## Picking a crystal from the crystals of space group R3m that contain boron by its formation energy

Question for this entry: which of the 11 crystals of space group R3m that contain boron reaches a formation energy of 0.149 eV/atom (within 0.030 eV/atom)? Each candidate gets its own PBEsol calculation in GPAW.

The volume per atom for every candidate is known from previous runs. Here they are:

```
candidate  volume per atom (Å³)
LaYB6C6                    9.67
AlBAsN                    12.41
GaBSbAs                   20.36
InBSbAs                   22.68
LaLuB6C6                   9.60
InBN2                     10.36
LaScB6C6                   9.45
AlBN2                      8.22
ScPb3B3                   22.64
AlB3SbAs3                 16.97
BSbN2                     10.46
```

For crystals of space group R3m that contain boron, earlier results suggest that when the volume per atom is larger, the formation energy is mostly higher as well. That guides my next pick. I started with ScPb3B3 and got 0.676 eV/atom. That is too high, so next is a crystal with a smaller volume per atom: AlBAsN, at 12.41 Å³. It gives −0.585 eV/atom. By a straight line through the last two points, the target lies at a volume per atom of about 18.36 Å³. Of the candidates left, AlB3SbAs3 is closest with 16.97 Å³. It gives 0.201 eV/atom. I am closing this search without a match. Going by the results so far and the rule I used to pick candidates, the crystal I want should have a volume per atom between 12.41 Å³ and 16.97 Å³, but none of the untried candidates falls in that range. The closest I got, after three runs, was 0.201 eV/atom, for AlB3SbAs3.